**Maximum atomic spin moment screening across films with (10-10) faces that contain nickel**

Target: a maximum atomic spin moment of 0.682 μB, within 0.090 μB, among 12 films with (10-10) faces that contain nickel. Each candidate is calculated separately with PBEsol in VASP. For each candidate, the density of states near the Fermi level from earlier calculations is as follows.

| candidate | crystal structure | film | DOS within 0.2 eV of the Fermi level (states/eV per atom) |
|---|---|---|---|
| CoNi2O3(10-10) | P-3m1 | 5.0 Å | 1.051 |
| Co3Ni2Ir(10-10) | P-3m1 | 8.8 Å | 1.303 |
| Al6Co2NiRu3(10-10) | P-3m1 | 10.7 Å | 0.591 |
| NiPt(10-10) | R-3m | 3.9 Å | 1.806 |
| NiPd(10-10) | R-3m | 6.1 Å | 1.627 |
| Cr3NiSb4(10-10) | P-3m1 | 10.3 Å | 0.613 |
| Cr3Fe4Ni2(10-10) | – | 10 Å, Ni at the surface | 1.268 |
| Al2CoNiCu2(10-10) | – | 7 Å, Co at the surface | 0.826 |
| FeNi(10-10) | R-3m | 4.3 Å | 1.126 |
| CoNi(10-10) | R-3m | 4.2 Å | 1.407 |
| InNi3(10-10) | P6_3/mmc | 4.6 Å | 1.310 |
| Ni(10-10) | hcp | 4.2 Å | 2.032 |

Among films with (10-10) faces that contain nickel, a higher density of states near the Fermi level mostly goes with a smaller maximum atomic spin moment, according to earlier results. The choice of the next candidate follows this trend. Starting with Co3Ni2Ir(10-10) gives 1.859 μB. Since the result exceeds the target, the search turns to NiPt(10-10), whose density of states near the Fermi level is higher, at 1.806 states/eV per atom. Its result is 0.878 μB. By a linear estimate, the target corresponds to a density of states near the Fermi level of roughly 1.906 states/eV per atom. Of those left, Ni(10-10), at 2.032 states/eV per atom, is the closest and yields 0.698 μB. This is within the tolerance of the target, so this crystal is the one sought.